Calculations with SevenNet-0 in SevenNet, one candidate at a time, are used to find which of 11 crystals of space group Pm that contain oxygen has a bulk modulus of 89.4 GPa, allowing 4.0 GPa.

What earlier calculations tell us about the volume per atom of the candidates is summarised in this table.

| candidate | volume per atom (Å³) |
|---|---|
| Zn2CdCuO4 | 13.29 |
| ZrHfTa2O8 | 11.60 |
| ZnBe3SO3 | 10.14 |
| Lu3InO6 | 14.12 |
| Cs2PNO6 | 23.44 |
| ZnCd2CuO4 | 14.29 |
| GdY3Al4O12 | 10.53 |
| HfSi2GeO8 | 9.54 |
| CaZnCd2O4 | 16.02 |
| Mg3Zn4CdO8 | 12.84 |
| Mg3Cd5O8 | 15.08 |

In earlier calculations on crystals of space group Pm that contain oxygen, a larger volume per atom has mostly been accompanied by a lower bulk modulus, which gives the search a sensible direction.

The search starts with Zn2CdCuO4, which gives 117.4 GPa. That is too high, so the next candidate should have a larger volume per atom: ZnCd2CuO4, with 14.29 Å³. It gives 99.4 GPa. A straight line through the last two results puts the target at a volume per atom of about 14.85 Å³. Of the crystals left, Mg3Cd5O8 comes closest with 15.08 Å³, and it gives 98.2 GPa. Since the value is above the target, the search moves to a crystal with a larger volume per atom, namely CaZnCd2O4 (16.02 Å³), which gives 87.8 GPa. This is within the tolerance of the target value, so this crystal is the answer.